### Screening crystals that contain scandium for a wanted elastic constant C44

Search over 11 crystals that contain scandium for an elastic constant C44 of 29 GPa within 2 GPa. Method: MACE-MPA-0 in MACE 0.3.16, one candidate per run.

The table lists the volume per atom of every candidate, as known from earlier calculations.

```
candidate,structure,volume per atom (Å³)
ScFeBi2O6,R3,13.671
ScInO3,cubic perovskite,13.722
La2ScAlO6,Fm-3m,12.130
RbScPBr,R3m,28.410
ScInO3,R3,13.346
ScFe5,P6/mmm,13.592
ScTaCO,P-6m2,11.296
ScSb,rock salt,25.563
MgSc2PbO6,P-6m2,12.881
Mg2ScCuS4,I-42m,22.322
MgSc4CdO8,F-43m,12.791
```

Guide: for crystals that contain scandium, earlier results show a lower elastic constant C44 mostly where the volume per atom is larger.

For MgSc2PbO6, tried first, the elastic constant C44 comes out at 49 GPa. To come down, the search turns to a larger volume per atom: ScFeBi2O6 (volume per atom 13.671 Å³) yields 36 GPa. Above the target, so a larger volume per atom is needed: ScInO3 (cubic perovskite), at 13.722 Å³, gives 28 GPa. This crystal is therefore the answer, found after three runs.